Finding the pressure that gives La2CoSnO6 (P4/mmm) the wanted mean nearest-neighbour distance

To find at which pressure the mean nearest-neighbour distance of La2CoSnO6 (P4/mmm) comes to 2.0697 Å, within 0.0020 Å, we ran calculations with PBEsol in VASP 6.6.1. Runs are possible at 0, 3, 6 and 9 GPa and at no other setting.

We start at 0 GPa, which gives 2.0810 Å. So far the result is too high. It is known that pressure usually brings the atoms closer together, and this points to 3 GPa as the next setting. That run gives 2.0699 Å. This is within the tolerance, so the search ends here after two runs.